Choice of share of Ni replaced by Pd for a set density of Ni4Si3Ge (Pm)

The question is at which share of Ni replaced by Pd the density of Ni4Si3Ge (Pm) reaches 7.851 g/cm³, within 0.070 g/cm³. Calculations with PBEsol in the unnamed code answer it. Only the settings 0, 25, 50, 75 and 100 % are available for runs.

Run one is at 25 %. It gives 7.102 g/cm³. The value is too low. One run gives no direction. The second run, at 50 %, yields 7.451 g/cm³.

A linear estimate from the last two runs puts the target near 79 %. The run is made at 75 %, the closest setting. The result is 7.814 g/cm³. This meets the target. The answer is 75 %, with a value of 7.814 g/cm³. The search took three runs.